We screen 11 crystals that contain carbon for a basal-plane Drude plasma energy of 5.801 eV, within 0.100 eV, calculating one candidate after another with PBEsol in VASP. The table lists the volume per atom of the candidates, taken from earlier calculations.

<table>
<tr><th>candidate</th><th>structure</th><th>volume per atom (Å³)</th></tr>
<tr><td>Nb2W2CN</td><td>P4mm</td><td>12.5</td></tr>
<tr><td>TiTaC</td><td>P3m1</td><td>13.1</td></tr>
<tr><td>TiTa2VC2</td><td>P3m1</td><td>12.7</td></tr>
<tr><td>Hf2TiC3</td><td>I4/mmm</td><td>11.5</td></tr>
<tr><td>Hf2VCN2</td><td>I4mm</td><td>10.8</td></tr>
<tr><td>TaNbC2</td><td>R3m</td><td>13.8</td></tr>
<tr><td>TiNbC2</td><td>P-3m1</td><td>11.1</td></tr>
<tr><td>TiAlC2</td><td>R-3m</td><td>9.8</td></tr>
<tr><td>Ti2VCN2</td><td>I4/mmm</td><td>9.2</td></tr>
<tr><td>Ti3C2</td><td>P-3m1</td><td>11.8</td></tr>
<tr><td>NbMoSiC</td><td>P3m1</td><td>13.0</td></tr>
</table>

Among crystals that contain carbon, a larger volume per atom has mostly gone with a lower basal-plane Drude plasma energy in earlier results. The search uses this as a guide.

The first candidate is Ti3C2, with a basal-plane Drude plasma energy of 3.419 eV. Since the value falls short of the target, Ti2VCN2 follows, with a smaller volume per atom (9.2 Å³) and a result of 6.734 eV. A linear estimate from the last two results gives a volume per atom of about 9.9 Å³. The closest remaining candidate, TiAlC2 at 9.8 Å³, yields 6.204 eV. A straight line through the last two results puts the target at a volume per atom of about 10.3 Å³. Of those left, Hf2VCN2 comes nearest (10.8 Å³) and gives 5.733 eV. The result is within tolerance, and the search ends with this crystal after four runs.